Finding the pressure at which Ga2In2Te3Se (Pmm2) attains a chosen lattice parameter b

I sought the pressure at which the lattice parameter b of Ga2In2Te3Se (Pmm2) reaches 5.8602 Å within 0.0070 Å, using PBEsol calculations in VASP 6.6.1. Calculations can be carried out only at the following settings: 0, 1.5, 3 and 4.5 GPa.

The first run, at 0 GPa, gave 5.9591 Å. It is known that pressure usually shortens the lattice parameters. As my value so far was too high, I moved to 1.5 GPa, where the calculation gave 5.9033 Å. From a linear estimate through the last two points, the target should lie at roughly 2.7 GPa. I chose 3 GPa as the nearest available setting, which gave 5.8579 Å. The result agrees with the target within the tolerance, and the search was complete after three runs.